### Screening crystals of space group P31m that contain nitrogen for a target maximum zone-centre phonon frequency without LO shift

Here we search 14 crystals of space group P31m that contain nitrogen for a maximum zone-centre phonon frequency without LO shift of 534.51 cm⁻¹, allowing 8.00 cm⁻¹ either way. Every calculation is a PET-OMat-S run in UPET, made for one candidate before moving on.

From earlier calculations, the volume per atom of each candidate is already known, as listed below.

\begin{tabular}{lr}
\hline
candidate & volume per atom (Å³) \\
\hline
Al2GaIn3N6 & 13.5 \\
Ga3InBi2N6 & 15.3 \\
Al3Ga3As2PN3 & 16.7 \\
Y3Al2InN6 & 15.2 \\
ScIn5N6 & 15.8 \\
Sc3Al2InN6 & 13.3 \\
ScAl2Ga3N6 & 11.8 \\
Al2Ga3InN6 & 12.0 \\
In5BN6 & 13.8 \\
Al6AsP2N3 & 15.6 \\
In6AsN5 & 17.8 \\
Sc2Ga3InN6 & 13.5 \\
Al2In3BN6 & 12.3 \\
Ga3InSb2N6 & 14.9 \\
\hline
\end{tabular}

In earlier results for crystals of space group P31m that contain nitrogen, those with a larger volume per atom have mostly had a lower maximum zone-centre phonon frequency without LO shift, so we choose candidates with this in mind. The first candidate is Al6AsP2N3, whose maximum zone-centre phonon frequency without LO shift comes out at 638.75 cm⁻¹. Since the value is too high, we choose In6AsN5, with a larger volume per atom of 17.8 Å³, and obtain 533.15 cm⁻¹. In6AsN5 meets the target with 533.15 cm⁻¹, after two runs.